The question is which of 11 crystals that contain arsenic has a band gap of 0.31 eV, to within 0.06 eV. We answer it with PBE calculations in VASP, one candidate at a time.

The following table gives the mean atomic mass of each candidate, available before the search.

<table>
<tr><th>candidate</th><th>structure</th><th>mean atomic mass (u)</th></tr>
<tr><td>Al2GaInAsP3</td><td>Pmm2</td><td>50.8</td></tr>
<tr><td>In5As2P2N</td><td>R3m</td><td>80.0</td></tr>
<tr><td>Al3GaInAs5</td><td>R3m</td><td>64.0</td></tr>
<tr><td>Ga7As5N2</td><td>R3m</td><td>63.6</td></tr>
<tr><td>AlFe6AsN2</td><td>I-42m</td><td>46.5</td></tr>
<tr><td>Al5InAs3P3</td><td>Cm</td><td>47.3</td></tr>
<tr><td>Al5AsN4</td><td>I-4</td><td>26.6</td></tr>
<tr><td>CoAuAs2S2</td><td>P2_1</td><td>78.3</td></tr>
<tr><td>Al3InAs4</td><td>R3m</td><td>61.9</td></tr>
<tr><td>Hf2As2S</td><td>P-3m1</td><td>107.8</td></tr>
<tr><td>Sb5As3</td><td>R3m</td><td>104.2</td></tr>
</table>

In earlier results for crystals that contain arsenic, the band gap is mostly smaller where the mean atomic mass is higher. This guides which candidate we examine next.

The first candidate, Al5InAs3P3, gives 1.19 eV. Since the result is too high, the next candidate has a higher mean atomic mass. For CoAuAs2S2 (78.3 u), we obtain 0.00 eV. A linear estimate from the last two points suggests a mean atomic mass near 70.2 u. The closest remaining candidate is Al3GaInAs5, at 64.0 u, giving 0.33 eV. The result identifies this crystal as the one sought.